At what biaxial strain in the (0001) plane does the volume per atom of Li3LaBi2 (P-3m1) reach 22.68 Å³, to within 0.07 Å³? We answer this with calculations using PBE+D3(BJ) in SIESTA. We can carry out runs at -2, -1, 0, +1 and +2 % and at no other settings.

The search opens with a run at 0 %, which gives 23.37 Å³. So far the value is too high. Physics gives a clear hint here: stretching a crystal usually gives it more volume. Following that hint, we move to −2 % and obtain 22.69 Å³. The search is finished, since this value is close enough to 22.68 Å³. It took two runs.